Goal: among 12 crystals of space group Pa-3, one with a density of 4.928 g/cm³, within 0.200 g/cm³. I run rSCAN in VASP 6.6.1 on the candidates one after the other.

Known beforehand for all candidates: the mean atomic mass, as follows.

| candidate | mean atomic mass (u) |
|---|---|
| SiSb2 | 90.54 |
| HfTe2 | 144.56 |
| SiN2 | 18.70 |
| SnTe2 | 124.64 |
| CdTe2 | 122.54 |
| NiP2 | 40.21 |
| CdO2 | 48.14 |
| CdSe2 | 90.12 |
| PdP2 | 56.12 |
| SiP2 | 30.01 |
| PtP2 | 85.68 |
| CdS2 | 58.84 |

Earlier results for crystals of space group Pa-3 show that those with a higher mean atomic mass mostly have a higher density. I use this to choose the next candidate.

1. Starting with SiP2, I get a density of 3.204 g/cm³.
2. That falls short, so I went to a higher mean atomic mass with PtP2 (85.68 u): 9.104 g/cm³.
3. The linear estimate from the last two results is a mean atomic mass of about 46.28 u. The closest remaining candidate is CdO2, at 48.14 u, which gives 6.366 g/cm³.
4. The result is above the target, so I picked NiP2, with a lower mean atomic mass of 40.21 u. Result: 4.997 g/cm³.

NiP2 comes out at 4.997 g/cm³, which meets the target of 4.928 g/cm³.